Using PBE in VASP 6.6.1, we calculate the mean nearest-neighbour distance of W3MoO12 (R-3) at several settings of the biaxial strain in the (11-20) plane, looking for the one that gives 1.9199 Å within 0.0006 Å. Runs are available at -1, 0, +1 and +2 % and at no other settings.

The first run, at 0 %, gives 1.9134 Å. Our current value is too low. Because stretching a crystal usually moves its atoms apart, the next run uses +2 %, and the result is 1.9233 Å. A linear estimate from the last two runs points to about +1.3 %. The nearest setting available is +1 %, and there the result is 1.9198 Å. This lies within the tolerance, so we are done.